Using VASP with r2SCAN+SOC, we search for the pressure at which Sb (bcc) reaches a density of 7.728 g/cm³, within 0.020 g/cm³. Calculations are available only at the following settings: 0, 1, 2 and 4 GPa.

A first run at 0 GPa yields 7.519 g/cm³.

The value so far is too low. Since pressure raises the density, the next setting should lie on the side this indicates, so we try 2 GPa. It gives 7.736 g/cm³.

So the answer is 2 GPa, where the value is 7.736 g/cm³. The search needed two runs.